We searched 12 crystals that contain tungsten for a formation energy of -0.7254 eV/atom within 0.1000 eV/atom, calculating one candidate at a time with r2SCAN in GPAW.

Earlier calculations give the volume per atom of each candidate:

| candidate | structure | volume per atom (Å³) |
|---|---|---|
| Y2WO6 | Cmce | 12.875 |
| SrWO4 | I4_1/a | 14.683 |
| Ti2WSi5Ge | C2 | 14.035 |
| CaWO4 | I4_1/a | 13.004 |
| WMoSb2P2 | Cm | 18.207 |
| TaNbW2 | Pmmm | 16.830 |
| WMo3Si8 | C2/m | 13.437 |
| HfTiWC2 | R3m | 12.555 |
| Sr2WO4 | I4/mmm | 14.088 |
| Ta2WMoP4 | Pmm2 | 15.134 |
| TiTaW2 | Pmmm | 16.464 |
| TaW3 | Ama2 | 16.657 |

Earlier results show that, for crystals that contain tungsten, the formation energy is mostly higher when the volume per atom is larger. This guides which candidate comes next.

First up is Y2WO6: -3.1856 eV/atom. Below the target, hence TiTaW2 next, whose volume per atom of 16.464 Å³ is larger. Result: 0.0022 eV/atom. A straight line through the last two results puts the target at a volume per atom of about 15.645 Å³. Closest among those left is Ta2WMoP4 (15.134 Å³), which gives -0.7704 eV/atom. The target, -0.7254 eV/atom, is met within tolerance, so the search ends with this crystal after three runs.